Setting the biaxial strain in its plane for a given band gap of WTe2 (single layer)

For WTe2 (single layer), the biaxial strain in its plane is to be found at which the band gap comes to 0.99 eV, with a tolerance of 0.02 eV. The runs are done with PBEsol in VASP. Runs can be performed at the following settings only: 0, +1, +2 and +3 %.

The search is started at +3 %, where 0.89 eV results. Too low a value was returned by the first run, made at an extreme setting. This left settings on a single side, of which +1 % was taken next. It gave 1.09 eV. A straight line through the last two runs reaches the target at about +2.0 %. The nearest available setting, +2 %, gives 0.99 eV. The target of 0.99 eV is met at +2 %, with 0.99 eV. Three runs were needed.